This section searches for the share of Ta replaced by Sb at which TaMoS4 (P-6m2) has a distance to the site's neighbours of 2.563 Å, within 0.002 Å. The runs use r2SCAN+rVV10 in the unnamed plane-wave code. No values are stored for settings other than 0, 8.33, 14.29 and 25 %.

The search opens with a run at 8.33 %, which gives 2.557 Å. At this point the value is too low. To find out which way to go, a run at 25 % is added, and it gives 2.593 Å. The target lies between the results at 8.33 % and 25 %, so the next run is at 14.29 %, between the two. It gives 2.562 Å. That result is close enough to 2.563 Å, and the search stops after three runs. Interpolated between the runs, 14.64 % is roughly where exactly 2.563 Å would be reached.